Search over the biaxial strain in the (10-10) plane for AlNiCu (P3m1), target mean nearest-neighbour distance 2.484 Å, tolerance 0.002 Å. Method PBEsol, program VASP. Runs can be set up at 0, +1.2, +2.4 and +3.6 %. Intermediate settings are not possible.

First run at 0 %: 2.458 Å. With the value too low, +1.2 % is taken next, since stretching a crystal usually moves its atoms apart. Obtained: 2.471 Å. A straight line through the last two runs reaches the target at about +2.4 %. Nearest available setting +2.4 %: 2.484 Å. That meets the target 2.484 Å within tolerance. Search stopped after three runs.